Searching crystals that contain germanium for a target effective electron mass

Our goal is an effective electron mass of 0.29 mₑ, within 0.01 mₑ, among 11 crystals that contain germanium. We run r2SCAN in VASP on one candidate at a time. The crystal structures had been relaxed with LDA before these calculations.

From earlier calculations we already know the minimum direct gap of every candidate. The values are collected here:

```json
[
  {"candidate": "HfGeO4 (Pc)", "minimum direct gap (eV)": 4.63},
  {"candidate": "HfSi4GeN8 (R3m)", "minimum direct gap (eV)": 2.13},
  {"candidate": "HfGe5N8 (I-4)", "minimum direct gap (eV)": 2.16},
  {"candidate": "Ge5SnN8 (I-4)", "minimum direct gap (eV)": 2.15},
  {"candidate": "MgGeO3 (R-3)", "minimum direct gap (eV)": 5.11},
  {"candidate": "SiGe (R-3m)", "minimum direct gap (eV)": 1.31},
  {"candidate": "MgZnGe2O6 (R3)", "minimum direct gap (eV)": 4.03},
  {"candidate": "Si4GeC5 (R3m)", "minimum direct gap (eV)": 3.10},
  {"candidate": "In2Cd3GeO8 (Cm)", "minimum direct gap (eV)": 1.08},
  {"candidate": "Ge2SnO6 (C222)", "minimum direct gap (eV)": 3.38},
  {"candidate": "ZrGeO4 (Pmmn)", "minimum direct gap (eV)": 1.88}
]
```

For crystals that contain germanium, earlier results suggest that the minimum direct gap and the effective electron mass rise together: a larger minimum direct gap mostly means a larger effective electron mass. The choice of candidate follows this rule.

First we calculate Ge2SnO6 and get 0.41 mₑ. Too high. We pick Ge5SnN8, whose minimum direct gap is smaller at 2.15 eV, and obtain 0.21 mₑ. A linear estimate from the last two results points to a minimum direct gap of roughly 2.64 eV. The closest candidate left is Si4GeC5, at 3.10 eV, which gives 0.30 mₑ. That matches the target within the tolerance, and the search ends with this crystal.